This section shows how to search a set of 11 crystals that contain rhodium for a maximum lasting d-shell moment of 1.16 μB, within 0.10 μB. The maximum lasting d-shell moment of each candidate is calculated in turn with PBEsol+DMFT in w2dynamics 1.1.5 on the bands of Quantum ESPRESSO 7.5. The crystal structures used here had previously been relaxed with PBEsol. The DMFT results are for the paramagnetic state at 600 K. We start from earlier calculations, which provide the maximum instantaneous d-shell moment of each candidate. The following table summarizes them.

| candidate | structure | max. instantaneous moment of a d shell (μB) |
|---|---|---|
| Li2GaRh | F-43m | 1.09 |
| TiMnRhGe | F-43m | 1.80 |
| In2Rh | I4/mcm | 1.14 |
| RhAsTe | P2_13 | 1.16 |
| Mn4Fe7RhSi4 | P-43m | 3.15 |
| CrRh3 | Cu3Au type | 2.62 |
| MnAlNiRh | Pmmm | 3.83 |
| MnCoRhGe | F-43m | 3.78 |
| MnRh2Si | I4/mmm | 3.89 |
| MnGaNiRh | Pmmm | 3.83 |
| Co3Rh | Cu3Au type | 1.64 |

Earlier results for crystals that contain rhodium show that those with a larger maximum instantaneous d-shell moment mostly have a larger maximum lasting d-shell moment. We use this trend to guide our choice.

We begin with In2Rh. Its maximum lasting d-shell moment comes out as 0.05 μB. The result lies below the target. We therefore turn to TiMnRhGe, which has a larger maximum instantaneous d-shell moment of 1.80 μB, and obtain 0.12 μB. This is too low, so we next choose a crystal with a larger maximum instantaneous d-shell moment: CrRh3, whose maximum instantaneous d-shell moment is 2.62 μB. It gives 1.63 μB. At this point the search has no crystal to propose. With 1.16 μB as the goal, the results so far and the rule we followed indicate a maximum instantaneous d-shell moment between 1.80 μB and 2.62 μB for the wanted crystal. None of the remaining candidates has a value in that range. For reference, the closest result was that of CrRh3, at 1.63 μB.